We look for the strain along [100] under uniaxial stress that brings the band gap of Si3GeO8 (P2/m) to 6.264 eV, with a tolerance of 0.020 eV. The calculations use PBE0 as implemented in VASP 6.6.1. Before these calculations, all structures were relaxed with PBE. We can run calculations at -3.6, -2.4, -1.2 and 0 %, and at no other settings.

A first calculation at 0 % yields 6.170 eV.

Next came -2.4 %, which gave 6.309 eV. It was chosen because the first run, made at the outermost setting, had produced a value that was too low, leaving only the settings on one side.

A linear estimate through the two most recent results points to about -1.6 %. At -1.2 %, the nearest setting available, we get 6.232 eV.

The search ends without a setting that meets the tolerance. The target of 6.264 eV lies between the results for -2.4 % and -1.2 %, two neighbouring settings, but neither is close enough. The nearer of the two is -1.2 %, with 6.232 eV, and a straight line between the two results reaches the target at about -1.7 %.

The table below lists all of these runs in the order in which they were made.

```
strain (%)  band gap (eV)
0                   6.170
-2.4                6.309
-1.2                6.232
```